Which pressure gives GaAs (zinc blende) the wanted elastic constant C12

At which pressure does the elastic constant C12 of GaAs (zinc blende) reach 84.7 GPa, within 2.0 GPa? We answer this with PBEsol calculations in Quantum ESPRESSO 7.5. Only the settings 0, 2, 4, 6 and 8 GPa are available for runs.

We start at 2 GPa and obtain 58.7 GPa. Too low, but a single point does not tell the direction. The second run, at 6 GPa, gives 76.8 GPa. Fitting a straight line to the last two results puts the target near 7.7 GPa. The run at 8 GPa, the nearest setting, gives 85.2 GPa. This falls within the tolerance. The search is complete after three runs.